### Picking one of the crystals that contain antimony by its band gap

Among 10 crystals that contain antimony, find one with a band gap of 1.30 eV (tolerance 0.09 eV). Calculations: HSE06 in PySCF 2.15.1, one candidate per run. Geometries come from an earlier relaxation with PBE+D3(BJ). Known mean atomic mass of each candidate:

| candidate | structure | mean atomic mass (u) |
|---|---|---|
| VSbC2 | P6_3mc | 49.18 |
| AlBSbN | P-6m2 | 43.39 |
| Sb2Te2ICl | P3m1 | 110.18 |
| In2SbI | P6_3mc | 119.58 |
| SbI3 | P-31m | 125.62 |
| BiSbTeSe2 | R3m | 123.26 |
| Sb3AsSe3 | R3m | 96.73 |
| BiSbTe2Se | R3m | 132.98 |
| BiSbI6 | R3 | 136.52 |
| SbI3 | R-3 | 125.62 |

Going by past results for crystals that contain antimony, those with a higher mean atomic mass mostly show a larger band gap, and the candidate is chosen accordingly.

1. First candidate SbI3 (R-3), result 2.56 eV.
2. Too high. A lower mean atomic mass should help, so Sb3AsSe3 (96.73 u) comes next and yields 1.28 eV.

That is the one, so no further candidates need to be checked.